Task: find the strain along [1-100] under uniaxial stress at which SiC (R3m) has a maximum zone-centre phonon frequency without LO shift of 864.5 cm⁻¹ ± 1.0 cm⁻¹, using MACE-MPA-0 in MACE 0.3.16. Calculations are limited to the settings -3, -1.5, 0, +1.5 and +3 %.

The first run, at 0 %, gives 871.8 cm⁻¹. Since one run cannot tell which way lowers the value, the next run is at +3 %, giving 862.7 cm⁻¹.

The results at 0 % and +3 % lie on either side of the target. The intermediate setting +1.5 % gives 867.6 cm⁻¹. No setting reaches the target 864.5 cm⁻¹ within the tolerance. The target lies between the results for the neighbouring settings +1.5 % and +3 %, and the closer one is +3 % with 862.7 cm⁻¹. Linear interpolation puts the target at about +2.4 %.